This entry finds the share of Pt replaced by Ru at which the longitudinal speed of sound of Pt (fcc) reaches 5.56 km/s, within 0.10 km/s. Calculations with PBEsol in VASP supply each value. Only the settings 0, 25, 50, 75 and 100 % are available for this search.

The search begins at 100 %, which yields 7.01 km/s. The first result, from a setting at the end of the range, lies above the target. The remaining settings all lie on one side, and the search picks 75 % from them. This run returns 6.39 km/s. By a linear estimate from the last two runs, the target lies at about 42 %. At the nearest setting, 50 %, the result is 5.59 km/s. The value falls within the tolerance of the target, which ends the search.